The goal is a surface energy of 2.40 J/m², within 0.02 J/m². The candidates are 9 films that contain gadolinium. We calculate them one after the other with SevenNet-0, using SevenNet.

For each candidate, the mean nearest-neighbour distance is known from earlier work. Here are the values.

```
candidate       crystal structure    film  mean nearest-neighbour distance (Å)
NaGdSeS(11-20)                R3m   4.1 Å                                 2.67
GdB12(001)                  Fm-3m   7.5 Å                                 1.71
GdYN2(110)                 P4/mmm   7.3 Å                                 2.43
KGdS2(11-20)                 R-3m   6.1 Å                                 2.82
GdGaO3(001)                  C2/m   5.8 Å                                 1.93
Gd2SeO2(10-11)              P-3m1   6.0 Å                                 2.31
Gd2O3(0001)                 P-3m1  11.7 Å                                 2.33
GdN(001)                rock salt   9.8 Å                                 2.36
GdPd2P2(100)               I4/mmm   4.1 Å                                 2.46
```

For films that contain gadolinium, earlier results show that a larger mean nearest-neighbour distance mostly goes with a lower surface energy. We use this to pick the next candidate. We start with GdGaO3(001). Its surface energy comes out as 1.26 J/m². The value is below the target. So the next crystal should have a smaller mean nearest-neighbour distance. GdB12(001) has 1.71 Å, and it gives 2.40 J/m². This value is close enough to 2.40 J/m². We have found our crystal.